At which strain along [100] under uniaxial stress does the transverse strain of GaInSbAs (Pmm2) come to -0.25 %? The answer is found by calculations with PBE in GPAW. A deviation of up to 0.06 % is accepted. Only the settings -2.4, -1.2, +1.2 and +2.4 % are available for runs.

Run one uses +2.4 %. It yields -0.59 %. The current value is too low. It is known that a crystal that is stretched in one direction usually shrinks across it. The search therefore moves to -1.2 %, which gives 0.29 %. The last two results define a straight line. This line meets the target at about +1.0 %. The next run uses the nearest setting, +1.2 %, and gives -0.29 %. This meets the tolerance. The workflow ends the search.